I looked for the pressure at which the lattice parameter a of MoSnTe2S2 (P-6m2) reaches 3.56 Å, within 0.01 Å, by calculating it with rev-vdW-DF2 in VASP. Only 0, 1.5, 3, 4.5 and 6 GPa can be used as settings.

Starting at 0 GPa, I obtain 3.58 Å. I found the value to be too high. As pressure usually shortens the lattice parameters, the next setting to try was 1.5 GPa, and it gave 3.56 Å. This falls within the tolerance, which ends the search after two runs.